Strain along [1-100] under uniaxial stress needed for a target minimum direct gap in CsCu3S2 (P-3m1)

Target: minimum direct gap of CsCu3S2 (P-3m1) at 1.889 eV ± 0.009 eV. Variable: strain along [1-100] under uniaxial stress. Method PBE+D3+SOC, program SIESTA. Before the runs, all structures had been relaxed with PBE. Runs are available only at -4.5, -3, -1.5 and 0 %.

First run at 0 % gives 1.949 eV. Result of the first run is above the target. That run already sat at the limit of the range, so the search can only move one way. -1.5 % gives 1.888 eV.

This is within the tolerance around the target of 1.889 eV, so the search ends here after two runs. Interpolated setting for exactly 1.889 eV: about -1.48 %.